# Share of Si replaced by Ge as a means of setting the lattice parameter b of ZrTi2PdSi4 (Pm)

We determine the share of Si replaced by Ge at which the lattice parameter b of ZrTi2PdSi4 (Pm) reaches 3.706 Å to within 0.001 Å, using PBEsol calculations performed with VASP 6.6.1. Runs could be performed exclusively at 0, 6.25, 12.5 and 25 %, and no intermediate settings were considered.

A first calculation is made at 25 %, giving 3.718 Å.
A result that is too high at the outermost setting leaves only one direction open. The subsequent run therefore used 12.5 %, for which the value was 3.714 Å.
The direction was right but the step too small. A run at 6.25 %, further along, gives 3.707 Å.
This falls within the tolerance, and the search is accordingly concluded.

A summary of all runs, arranged in the order in which they were made, is provided below.

```json
[
  {"share replaced (%)": 25, "b (Å)": 3.718},
  {"share replaced (%)": 12.5, "b (Å)": 3.714},
  {"share replaced (%)": 6.25, "b (Å)": 3.707}
]
```